Tuning the minimum direct gap of Cd2HgTe2S (Imm2) by strain along [001] under uniaxial stress

At what strain along [001] under uniaxial stress does the minimum direct gap of Cd2HgTe2S (Imm2) reach 0.469 eV, within 0.005 eV? Calculations with r2SCAN in VASP were used to find out. Bear in mind that we can only look at -1.6, -0.8, 0, +0.8 and +1.6 %, since those are the settings for which runs can be done here.

A first calculation at +0.8 % yields 0.447 eV. Too low so far, and one point is not enough to choose a direction. The second run, at −0.8 %, gives 0.492 eV. A straight-line estimate through the last two runs lands at about +0.02 %. Since 0 % is the nearest available setting, that was run next, giving 0.469 eV. That is close enough to the target of 0.469 eV, and the search ends.